# Searching crystals of three elements for a target volume per atom

Among 11 crystals of three elements, the aim is to find a crystal with a volume per atom of 27.3 Å³, within 0.8 Å³. The calculations use PBE in the unnamed plane-wave code and treat one candidate at a time. Each candidate's mean atomic mass is known beforehand and is shown in the following table.

\begin{tabular}{lr}
\hline
candidate & mean atomic mass (u) \\
\hline
Co5RuSi6 (P4/mmm) & 47.0 \\
Sr2TiC2 (P6/mmm) & 49.4 \\
Zr2PbO (P-3m1) & 101.4 \\
Ga2SnSe4 (P-3m1) & 82.0 \\
ZrAl3N4 (Cmmm) & 28.5 \\
ScSbS3 (P-6m2) & 52.6 \\
Hf3AlN4 (Pm-3m) & 77.3 \\
NbPbI (P6\_3/mmc) & 142.3 \\
Ge2SbO3 (R-3m) & 52.5 \\
Ga2InO (R-3m) & 67.6 \\
SnTeCl2 (P4/mmm) & 79.3 \\
\hline
\end{tabular}

Among crystals of three elements, a higher mean atomic mass has mostly gone with a larger volume per atom in earlier results, and the search uses this as a guide.

The search starts with Co5RuSi6, which gives a volume per atom of 11.2 Å³. With the value too low, a candidate with a higher mean atomic mass follows. Zr2PbO, whose mean atomic mass is 101.4 u, gives 18.8 Å³. This is too low, so a crystal with a higher mean atomic mass is next: NbPbI, whose mean atomic mass is 142.3 u. It gives 27.4 Å³. The crystal therefore meets the condition, and no further candidates need to be checked.